rVV10 calculations in the unnamed code locate the strain along [0001] under uniaxial stress that gives WMo3Te6Se2 (P3m1) a band gap of 0.263 eV, within 0.005 eV. We can run calculations only at -1.5, -0.75, 0, +0.75 and +1.5 %.

We start at 0 % and obtain 0.219 eV. Too low. Since one point does not fix the direction, a second run at +1.5 % follows and yields 0.266 eV. This meets the target: +1.5 % gives 0.266 eV, after two runs. Exactly 0.263 eV falls at approximately +1.404 % when we interpolate between runs.